# Searching crystals of space group P3_221 for a desired band gap

The question here is which of 11 crystals of space group P3_221 has a band gap of 5.903 eV to within 0.200 eV. We calculate the band gap candidate by candidate with PBE, using GPAW 26.7.0. We used structures that had previously been relaxed with PBEsol.

We start from the mean atomic mass, known in advance for all candidates:

```
candidate	mean atomic mass (u)
AlSbO4	35.46
HfO2	70.16
SiO2	20.03
GeO2	34.88
CO2	14.67
AlAsO4	27.65
GeS2	45.58
SiS2	30.74
SnO2	50.24
Te	127.60
TiO2	26.62
```

Earlier work on crystals of space group P3_221 shows that their mean atomic mass and band gap mostly move in opposite directions: a higher mean atomic mass tends to mean a smaller band gap. This informs our choice.

1. First in line is GeO2. Its band gap is 3.478 eV.
2. Since the value is too low, the next candidate should have a lower mean atomic mass. We chose CO2, with 14.67 u, and found 6.322 eV.
3. The last two results, joined by a straight line, suggest a mean atomic mass of about 17.65 u. Among the remaining crystals, SiO2 with 20.03 u is closest. Its result is 5.850 eV.

The result falls within the tolerance, so this is the crystal the search was after.